The aim was to find, among 13 crystals that contain tellurium, one whose minimum direct gap is 0.33 eV to within 0.03 eV, calculating candidates one after another with rSCAN in VASP 6.6.1. The crystal structures had been relaxed beforehand with PBE+D3(BJ).

We already had the mean atomic mass of each candidate, listed here.

| candidate | mean atomic mass (u) |
|---|---|
| WMoTeSe3 (P3m1) | 107.4 |
| TeSe5 (C2) | 87.1 |
| Bi2Te3 (R-3m) | 160.2 |
| InTe (C2/m) | 121.2 |
| Bi4Te4SeS (C2/m) | 145.7 |
| Mo2TeS3 (P3m1) | 69.3 |
| Mo2TeSe3 (P3m1) | 92.7 |
| BiSb3Te4Se2 (Pm) | 124.3 |
| ScSb3Te5Se (Cm) | 112.7 |
| CuTeBr (Fddd) | 90.4 |
| W2TeS3 (P3m1) | 98.6 |
| W3MoTe2Se6 (Pmm2) | 114.7 |
| BiSb3Te5Se (Cm) | 129.1 |

Among crystals that contain tellurium, a higher mean atomic mass has mostly gone with a smaller minimum direct gap in earlier results, and this guides which candidate to try.

For Mo2TeSe3, the first candidate, the minimum direct gap is 1.15 eV. Since the result is too high, we chose Bi4Te4SeS, whose mean atomic mass is higher at 145.7 u, and obtained 0.29 eV. Too low, so a lower mean atomic mass was needed next. BiSb3Te5Se, with a mean atomic mass of 129.1 u, yields 0.19 eV. The result for BiSb3Te5Se moved away from the target, against the rule of thumb, so the mean atomic mass is clearly not all that counts. We continued the search nonetheless. Since the result is too low, we chose InTe, whose mean atomic mass is lower at 121.2 u, and obtained 0.45 eV. A linear estimate from the last two results points to a mean atomic mass of about 124.8 u. Among those left, BiSb3Te4Se2 (124.3 u) is closest, with a result of 0.33 eV. The result falls within the tolerance, so this is the crystal the search was looking for.